Calculations with PBEsol in the unnamed code are used to find the share of O replaced by S that gives CdO (rock salt) a longitudinal speed of sound of 5.059 km/s, with a tolerance of 0.020 km/s. Runs are available at 0, 25, 50, 75 and 100 % and at no intermediate or further settings.

The first run, at 25 %, gives 4.919 km/s.

The result is too low. A second run at 0 % is needed to see the direction of the change and gives 5.051 km/s. Since this is close enough to 5.059 km/s, the search is complete.